# Screening crystals of the CsCl type by Drude plasma energy

Target: a Drude plasma energy of 8.48 eV, within 0.10 eV, among 10 crystals of the CsCl type. Candidates were calculated one by one with optB86b-vdW in VASP. Earlier calculations give the Fermi velocity of each candidate:

```
candidate,mean Fermi velocity (×10⁵ m/s)
MgPd,7.97
AlNi,7.46
ScAg,4.30
CaPd,6.37
MgAg,12.71
InPd,9.69
AlRu,5.53
AlIr,4.40
BePd,6.05
CuPd,3.77
```

The choice is guided by earlier results for crystals of the CsCl type: in these, a higher Fermi velocity usually comes with a higher Drude plasma energy.

Starting with AlNi, we obtain 7.21 eV.

The value is too low, so the next candidate, InPd, has a higher Fermi velocity (9.69 ×10⁵ m/s). It yields 7.64 eV.

That is too low, so next is a crystal with a higher Fermi velocity: MgAg, at 12.71 ×10⁵ m/s. It gives 8.49 eV.

This is the crystal sought, so the search ends here.